**Controlling the mean nearest-neighbour distance of YGaN2 (P3m1) by biaxial strain in the (0001) plane**

At what biaxial strain in the (0001) plane does the mean nearest-neighbour distance of YGaN2 (P3m1) reach 2.0149 Å within 0.0006 Å? Runs with PBEsol in VASP 6.6.1 settle this. Calculations are available only at -3, -2, -1 and 0 %, so the answer must be chosen from these settings.

The search begins at −3 % with a value of 2.0072 Å. The value so far is too low. Since stretching a crystal usually moves its atoms apart, the next run uses −2 %, which gives 2.0112 Å.

The last two points, joined by a straight line, meet the target at roughly −1.1 %. The closest available setting is −1 %, with a result of 2.0152 Å. The target is reached at −1 %, where the value is 2.0152 Å. In all, three runs were needed.